The task is to locate the biaxial strain in the (001) plane at which Nb2AsP (Cc) reaches a volume per atom of 16.60 Å³, with a tolerance of 0.03 Å³. Calculations were done with MACE-MPA-0 in MACE. Only the following settings can be checked: -1.6, -0.8, 0, +0.8 and +1.6 %.

At -0.8 %, the starting point, the result is 16.32 Å³. At this stage the value is too low. Given that stretching a crystal usually gives it more volume, 0 % is the setting to try. It returns 16.45 Å³. The next setting comes from a straight line through the last two runs, which hits the target at roughly +0.92 %. Nearest available is +0.8 %, with 16.59 Å³. This lies within tolerance of the target of 16.60 Å³, and the search ends after three runs.

Below is the complete list of runs, kept in the order they were performed.

| strain (%) | volume per atom (Å³) |
|---|---|
| -0.8 | 16.32 |
| 0 | 16.45 |
| 0.8 | 16.59 |